Target: an electron affinity of 4.94 eV, within 0.08 eV, among 15 single layers. Each candidate is calculated in turn with PBEsol in GPAW 26.7.0. The underlying structures come from a prior relaxation with PBE.

Earlier calculations provide the band gaps below for the candidates.

| candidate | band gap (eV) |
|---|---|
| MgAu2SiS4 | 1.89 |
| PtSnS4 | 1.27 |
| HfO2 | 4.74 |
| SnS2 | 1.50 |
| Sc2Sb2Te3SeS2 | 0.74 |
| ZrHf2SeS5 | 0.93 |
| ScBi2SbTe4Se2 | 0.93 |
| CdSnCl4 | 2.95 |
| Bi2As2TeSe3S2 | 0.27 |
| CdSn2PbCl8 | 2.67 |
| MoS3 | 1.12 |
| SnPbO2 | 2.45 |
| Bi2Sb2Te3SeS2 | 0.63 |
| MnBiSbS4 | 0.51 |
| Pt3Se4S2 | 1.46 |

The choice is guided by earlier results for single layers: where the band gap is larger, the electron affinity is mostly smaller.

The electron affinity of HfO2, the first candidate, comes out as 3.38 eV. This is too low, so a crystal with a smaller band gap is next: CdSn2PbCl8, at 2.67 eV. It gives 4.21 eV. To raise the result, MgAu2SiS4 is chosen for its smaller band gap of 1.89 eV. It gives 3.48 eV. The rule of thumb fails for MgAu2SiS4, whose result moved away from the target. So the band gap alone does not determine the outcome. The search continues. To raise the result, MnBiSbS4 is chosen for its smaller band gap of 0.51 eV. It gives 4.88 eV. With the target of 4.94 eV met within tolerance, this crystal ends the search. In total, four runs were made.